## Progress on finding the share of Ge replaced by Hf that gives SiGe2SnO8 (Imm2) the wanted lattice parameter a

We have been determining, by calculation with PBEsol in VASP, which share of Ge replaced by Hf gives SiGe2SnO8 (Imm2) a lattice parameter a of 6.6495 Å to within 0.0200 Å. The set of settings we were able to run comprises 0, 25, 50, 75 and 100 % and nothing else.

Our starting point was 75 %, where the calculation gave 6.5229 Å. Since the value was below the target and one run alone gave no indication of direction, we tried 25 % next and obtained 6.3407 Å. That step was in the wrong direction, and turning to the other side at 100 % gave 6.6410 Å. That is close enough to the target of 6.6495 Å, and no further runs were needed.